## Determination of the share of Si replaced by C at which Si3Ge4Sn3 (Cm) attains a specified lattice parameter b

This record addresses the following question: at which share of Si replaced by C does the lattice parameter b of Si3Ge4Sn3 (Cm) reach 4.03 Å, within 0.02 Å? The answer is determined by calculations with PBEsol in SIESTA. Results exist for the settings 0, 33.3, 66.7 and 100 % only. Intermediate settings were not computed.

The search begins at 66.7 %, where the result is 3.86 Å. The result lies below the target. To establish the direction, a second calculation is performed at 33.3 %, which yields 4.04 Å. This value lies within the tolerance of the target, and the search stops after two runs.